Among 10 crystals of space group Pnc2, we look for one with a band gap of 4.37 eV ± 0.20 eV. Candidates are calculated one by one with PBEsol in Quantum ESPRESSO 7.5. From earlier calculations, the candidates have the following volumes per atom:

```
candidate  volume per atom (Å³)
TiNbO4                    10.91
TiGeO4                     9.71
SnSiO4                     9.79
CsAlSiO4                  16.53
HfSnO4                    12.04
TiVO4                      9.84
NbAlO4                    10.09
ZrHfO4                    12.21
TiWO4                     10.69
ZrTiO4                    11.22
```

Since earlier results for crystals of space group Pnc2 mostly pair a larger volume per atom with a larger band gap, the search is guided by the volume per atom.

First candidate: NbAlO4, with 3.12 eV. To raise the result, the next crystal has a larger volume per atom: HfSnO4, 12.04 Å³, giving 3.00 eV. HfSnO4 does not follow the guide, as its result moved away from the target. So more than volume per atom matters, and the search continues. Since the value is too low, the next candidate has a larger volume per atom: ZrHfO4, with 12.21 Å³. Result: 4.47 eV. This is the crystal sought, and the search stops here after three runs.